The target is a volume per atom of 21.700 Å³ ± 0.030 Å³ for Au2Pb (cubic Laves). The biaxial strain in the (110) plane is varied, and each setting is evaluated with EAM in LAMMPS. Of all conceivable settings, runs are possible only at 0, +1.2, +2.4 and +3.6 %.

An initial calculation at 0 % resulted in 21.095 Å³. As the result is too low and stretching a crystal usually gives it more volume, the search was moved accordingly. With +2.4 %, 21.496 Å³ was obtained.

From a straight line through the last two points, the target is expected at approximately +3.6 %, so the nearest available setting, +3.6 %, was used next, giving 21.720 Å³. The target of 21.700 Å³ is thereby met within the tolerance, and the search was stopped.